# Memo: effective electron mass requirement and candidate selection among crystals that contain tantalum

This memo reports a search among 13 crystals that contain tantalum for one with an effective electron mass of 0.892 mₑ, to within 0.030 mₑ. Candidates are calculated one after another with LDA using GPAW. Prior to the calculations, each structure was relaxed with PBE. For each candidate, the band gap is already known from earlier calculations:

```
candidate         structure  band gap (eV)
ScTaPb2S6              Pmma           0.34
Ta3SbO10                 Pm           0.99
TaGaO4               Cmc2_1           2.30
TaAgO3     cubic perovskite           1.49
Li2TaNbO6              P4/m           1.92
TaNbS5                   Cm           0.51
Na2TaNbO6                R3           2.64
Li2TaOF5               P3_1           4.58
LuTaPb2O6                R3           1.69
TaPb2BiO6              Amm2           1.70
ScTa2AlO8              Imm2           2.58
TaNbH2O6                 R3           2.36
Na2TaNbO6              P4/m           1.83
```

Within crystals that contain tantalum, the band gap and the effective electron mass have tended to rise together: those with a larger band gap mostly have a larger effective electron mass. This informs the choice.

First up is TaNbH2O6, at 0.698 mₑ. With the result too low, the search moves to ScTa2AlO8, whose band gap is 2.58 eV, a larger value. It yields 0.878 mₑ. The crystal meets the requirement, so no further candidates are checked. Total: two runs.